For RbCaInP2 (P-4m2), which biaxial strain in the (001) plane gives a volume per atom of 32.8 Å³? A result within 0.1 Å³ counts. We find out with PBEsol in Quantum ESPRESSO 7.5. Only a fixed set of settings can be run: -2.4, -1.2, 0, +1.2 and +2.4 %.

We start at 0 %. The result is 33.2 Å³.

The last value was too high. Since stretching a crystal usually gives it more volume, the right move is toward -1.2 %. The result there is 32.6 Å³.

The target of 32.8 Å³ is bracketed by -1.2 % and 0 %, which are neighbouring settings. Both results still fall outside the tolerance. We report -1.2 % as the closest, with 32.6 Å³. If we draw a straight line between the two results, the target sits at about -0.8 %.